**Strain along [11-20] under uniaxial stress needed for a chosen minimum direct gap in Sc4InN5 (R-3m)**

Goal: find the strain along [11-20] under uniaxial stress that gives Sc4InN5 (R-3m) a minimum direct gap of 1.330 eV, to within 0.001 eV. Each run is a PBEsol calculation in CP2K. Before the calculations, the structures were relaxed with r2SCAN. The available settings are -1.5, -0.75, 0, +0.75 and +1.5 %. No other settings can be run.

At −0.75 %, the first run gives 1.260 eV.

The value is too low, but the direction is not yet known. A second run at +0.75 % gives 1.328 eV.

Still short of the target. We go on to +1.5 %, which gives 1.330 eV.

This lies within the tolerance of the target. The search took three runs.